Cd3HgTe3S (R3m): finding the share of Te replaced by Se that gives the wanted volume per atom

The volume per atom of Cd3HgTe3S (R3m) should come to 29.535 Å³ (tolerance 0.300 Å³). The share of Te replaced by Se is varied, and each setting is calculated with PBEsol in the unnamed code. Runs can be done only at 0, 33.3, 66.7 and 100 %.

The first setting tried is 0 %, which gives 31.664 Å³. Too high on the first run, which already used an extreme setting. The remaining choices all lie on one side. Trying 66.7 %: 28.791 Å³.

With the target bracketed by 0 % and 66.7 %, 33.3 % is tried and gives 30.214 Å³. Between 33.3 % and 66.7 % the result passes 29.535 Å³, yet both miss the tolerance. There is no setting in between. Best available: 33.3 %, giving 30.214 Å³. By a straight line between the two, the target would be reached at roughly 49 %.